Screening of crystals of space group P-4m2 that contain carbon for a target maximum zone-centre phonon frequency without LO shift

Which of 12 crystals of space group P-4m2 that contain carbon has a maximum zone-centre phonon frequency without LO shift of 562.4 cm⁻¹, to within 10.0 cm⁻¹, is determined by calculating one candidate after another with MACE-MPA-0 in MACE 0.3.16. The following table gives the known mean atomic mass of each candidate.

| candidate | mean atomic mass (u) |
|---|---|
| Ba3Zr3In2C2 | 93.93 |
| ScZnAuC2 | 66.27 |
| Na3Zr3In2C2 | 59.63 |
| Nb3Ga2Fe3C2 | 60.97 |
| Mg2Co3Pt3C2 | 83.47 |
| Al2CO | 20.49 |
| GeSiC2 | 31.18 |
| Ga2Fe3Mo3C2 | 61.89 |
| NbSnC2 | 58.91 |
| HfSi3C4 | 38.85 |
| Ca3Zr3In2C2 | 64.76 |
| VWC2 | 64.70 |

The choice of the next candidate was guided by earlier results for crystals of space group P-4m2 that contain carbon, according to which the maximum zone-centre phonon frequency without LO shift mostly falls as the mean atomic mass rises.

The first candidate is HfSi3C4, for which a maximum zone-centre phonon frequency without LO shift of 745.6 cm⁻¹ is obtained.

This result is too high, so a crystal with a higher mean atomic mass is taken next: ScZnAuC2, with a mean atomic mass of 66.27 u. It gives 405.6 cm⁻¹.

Assuming a linear relation between the last two points, the target corresponds to a mean atomic mass of roughly 53.62 u. Among the candidates left, NbSnC2 is closest at 58.91 u, and it yields 412.8 cm⁻¹.

The search for a crystal with 562.4 cm⁻¹ was ended after three runs. The results indicate that such a crystal should have a mean atomic mass between 38.85 u and 58.91 u, yet the untried candidates all lie outside this range. The closest result is that of NbSnC2, 412.8 cm⁻¹.